Cd2SnTeSe2 (P3m1): dependence of the volume per atom on pressure

The aim is to find the pressure at which the volume per atom of Cd2SnTeSe2 (P3m1) equals 24.21 Å³ to within 0.10 Å³. Calculations were performed with PBE in VASP. Calculations are available only at 0, 1.5, 3 and 6 GPa.

Starting at 1.5 GPa, the calculation gives 25.86 Å³. The value obtained so far is too high, and pressure lowers the volume per atom. The search therefore moved to 6 GPa, where the result is 24.21 Å³. The result agrees with the target of 24.21 Å³ within the tolerance, so no further runs were made.